For Si2Ge (P-3m1), the aim is a uniaxial stress of 1.6 GPa within 0.3 GPa, reached by varying the strain along [1-100] under uniaxial stress. The runs use Tersoff in LAMMPS 22 Jul 2025. Calculations are available only at the settings -2.4, -1.2, +1.2 and +2.4 %.

The search begins at -1.2 %, where the result is -1.7 GPa. It is known that more stretching needs more tensile stress. As the result so far is too low, the search moves to +2.4 %, where the value is 3.4 GPa. By a linear estimate through the last two points, the target lies at about +1.1 %. The next run therefore uses +1.2 % and gives 1.7 GPa. The result therefore matches the target of 1.6 GPa within the tolerance, and no further runs are needed.